We search among 12 crystals that contain nitrogen for one with a Debye temperature of 420.46 K within 10.00 K, computing one candidate at a time with MACE-MPA-0 in MACE.

For each candidate, the volume per atom is known from earlier calculations. The table lists these values.

```
candidate,structure,volume per atom (Å³)
GaInN2,P3m1,13.8
YAl3PN3,Cm,14.1
Ta3VN5,Cm,10.9
Al3AsPN,P3m1,17.7
Ga5SbAs2N2,P1,19.1
Hf2NbCr2N5,R3m,10.4
Y2Sc2AlN5,R3m,12.2
Zr3N4,Fd-3m,13.8
In5P4N,R3m,24.4
La3Si2N3O4,Immm,12.1
ZrHf3N4,Pmmm,11.8
Hf4NbN5,R-3m,11.5
```

Among crystals that contain nitrogen, a larger volume per atom has mostly gone together with a lower Debye temperature in earlier results, and the search makes use of this. Candidate one is In5P4N, which yields 278.74 K. This is too low, so we take a crystal with a smaller volume per atom next: Ga5SbAs2N2, whose volume per atom is 19.1 Å³. It gives 281.78 K. The result lies below the target. We move to a smaller volume per atom and choose YAl3PN3 (14.1 Å³), which yields 568.87 K. From a linear estimate through the last two points, the target lies at a volume per atom of about 16.7 Å³. Al3AsPN, at 17.7 Å³, comes closest and returns 420.26 K. The value meets the target of 420.46 K within the tolerance, so this crystal is the one we want.